The question in this part is which of 10 crystals of three elements has a lattice thermal conductivity at 300 K of 25.5 W/(m K), within 2.0 W/(m K), where the lattice thermal conductivity at 300 K is calculated for one candidate at a time with PET-MAD-S 1.6 in UPET.

The transverse speed of sound of each candidate is already known from earlier calculations and is listed in the table below.

| candidate | transverse speed of sound (km/s) |
|---|---|
| ScInN2 (P-4m2) | 3.1 |
| ZnTlF3 (cubic perovskite) | 2.0 |
| Al5Sb3P2 (R3m) | 3.0 |
| Cd2SeS (P-4m2) | 1.7 |
| Ga2In3P5 (Imm2) | 2.9 |
| In2CdO4 (spinel) | 2.5 |
| MgIn2O4 (spinel) | 3.3 |
| Ga4SbP3 (P-43m) | 3.1 |
| MgGeN2 (P3m1) | 4.4 |
| Sr2AsBr (R-3m) | 2.2 |

For crystals of three elements, earlier results indicate that a higher transverse speed of sound usually goes together with a higher lattice thermal conductivity at 300 K. This helped in deciding which candidate to try.

I started with ZnTlF3, and its lattice thermal conductivity at 300 K comes out as 2.1 W/(m K).

Because the last result is too low, Al5Sb3P2 was taken next, as its transverse speed of sound of 3.0 km/s is higher, and the calculation gives 24.3 W/(m K).

This meets the target of 25.5 W/(m K) within the tolerance, so the search ends with this crystal after two runs.